I searched 12 crystals that contain tin for one with a mean nearest-neighbour distance of 2.82 Å, allowing 0.03 Å either way. The mean nearest-neighbour distance of each candidate came from a separate PBEsol calculation in VASP 6.6.1. The table below gives the mean atomic mass of each candidate, which was known in advance.

| candidate | structure | mean atomic mass (u) |
|---|---|---|
| InCuAgSn | P3m1 | 101.2 |
| Rb2GeSnI6 | P4/mmm | 112.4 |
| MnAu2Sn | Heusler | 141.9 |
| SiSn | NiAs type | 73.4 |
| CuAg5Sn2 | P2_1/m | 105.0 |
| CdAg2SnSe4 | I-42m | 95.3 |
| Sn4Pb2TeSe2S3 | Cm | 105.9 |
| Ni3Sn2Sb | P6/mmm | 89.2 |
| LaTaSn2O6 | R-3 | 65.3 |
| CdSnO3 | Pca2_1 | 55.8 |
| LiSnBO4 | I-4 | 28.6 |
| CdGe2SnAs4 | Cm | 84.5 |

For crystals that contain tin, earlier results suggest a trend: the mean atomic mass and the mean nearest-neighbour distance tend to rise together, so those with a higher mean atomic mass mostly have a larger mean nearest-neighbour distance. This guides which one to pick. Starting with InCuAgSn, the calculated mean nearest-neighbour distance is 2.61 Å. Too low, so the next choice is a crystal whose mean atomic mass is higher. That is Rb2GeSnI6, at 112.4 u, and it comes out at 3.19 Å. A linear estimate from the last two runs gives a mean atomic mass of roughly 105.3 u. The nearest crystal still available is CuAg5Sn2 (105.0 u), with a result of 2.85 Å. That is close enough to 2.82 Å, so the search stops with this crystal.